At which thickness of a film with (001) faces does the mean nearest-neighbour distance of GeO2 (P4_12_12) come to 1.734 Å? The answer is found by calculations with MACE-MPA-0+D3(BJ) in MACE 0.3.16. A deviation of up to 0.001 Å is accepted. Only the settings 5.4, 7.2, 9 and 10.8 Å are available for runs.

The search starts at 7.2 Å. The result is 1.727 Å.

This value is too low. A single run does not show which direction raises it. A second run is therefore made at 9 Å. It gives 1.735 Å. The result is close enough to the target. The search finishes after two runs.